Targeting a prescribed density of In2AuSn2Sb (R3m) via the biaxial strain in the (0001) plane

We determine the biaxial strain in the (0001) plane at which the density of In2AuSn2Sb (R3m) reaches 7.97 g/cm³ within 0.01 g/cm³, using r2SCAN calculations in VASP 6.6.1. Calculations are available only at the following settings: -1.2, 0, +1.2 and +2.4 %.

An initial run at 0 % gives 7.85 g/cm³.

It is known that stretching a crystal usually lowers its density. As the value so far is too low, the search moves to −1.2 %, which gives 7.97 g/cm³.

This agrees with the target within the tolerance. The search ends after two runs.